**Finding the right pressure for the effective hole mass of HgS (P3_221)**

The question was at which pressure the effective hole mass of HgS (P3_221) reaches 1.139 mₑ, to within 0.004 mₑ. I've tried to answer it with r2SCAN+D3(BJ) calculations in VASP. Bear in mind that the only settings available for runs are 0, 0.5, 1 and 1.5 GPa.

The first run, at 0 GPa, gave 1.194 mₑ. The first run used a setting at one end of the range, and its result was too high. That leaves only the settings on one side, so I tried 1 GPa next, which gave 1.122 mₑ. Since the target falls between what 0 GPa and 1 GPa gave, I did a run at 0.5 GPa, which lies between the two, and got 1.139 mₑ. That falls within the tolerance, so no further runs were needed.